The aim is to find, among 17 films with (11-20) faces, a crystal with an electron affinity of 1.68 eV, allowing 0.10 eV. Calculations with PBEsol in Quantum ESPRESSO are done for one candidate after another.

As a starting point, the following table gives the band gap of each candidate, taken from earlier calculations.

```
candidate          crystal structure    film  band gap (eV)
ZnHgO2(11-20)                   P3m1   6.7 Å          1.248
AlGaInP3(11-20)                 P3m1   5.9 Å          0.510
CdSiN2(11-20)                    R3m   6.3 Å          0.737
Mg2Zn2CdS5(11-20)                R3m   3.9 Å          2.575
SrCaF4(11-20)                   R-3m   7.9 Å          5.702
Al2PN(11-20)                     R3m   6.9 Å          1.312
MgBeO2(11-20)                   P3m1  13.5 Å          3.515
Ga3In2As4P(11-20)                R3m   4.1 Å          1.574
NaBiSe2(11-20)                   R3m   4.9 Å          1.431
Zn2BeS3(11-20)                  P3m1   5.5 Å          2.300
YAlN2(11-20)                    P3m1   8.6 Å          1.829
AlAuO2(11-20)                   R-3m   5.8 Å          0.755
Sr2IN(11-20)                    R-3m   4.0 Å          1.077
Al2O3(11-20)                    R-3c   7.2 Å          3.234
LiNbO3(11-20)                    R-3  10.4 Å          3.729
ZnBe3Se2S2(11-20)                R3m   5.4 Å          1.806
Ga4InSb5(11-20)                  R3m   8.8 Å          0.539
```

Within films with (11-20) faces, earlier results link a larger band gap to a smaller electron affinity in most cases, which offers a guide for the search. The first candidate is AlAuO2(11-20), and its electron affinity comes out as 4.01 eV. As the value is too high, the next candidate should have a larger band gap. For MgBeO2(11-20), with 3.515 eV, the calculation gives 1.71 eV. This crystal is therefore the one being looked for, and the search stops.